Our question: at what pressure does the density of NbAl2 (I4/mmm) reach 5.16 g/cm³, within 0.02 g/cm³? We answer it with PBE calculations in CP2K. Runs are possible at 0, 3, 6 and 9 GPa, and at no other setting.

We begin with a run at 0 GPa. It returns 4.93 g/cm³. So far the value is too low. Since pressure raises the density, the search moves to 3 GPa. That run gives 5.05 g/cm³. A linear estimate gives about 5.8 GPa. We pick 6 GPa, the closest available setting. The run gives 5.16 g/cm³. The result lies within the tolerance. The search is over after three runs.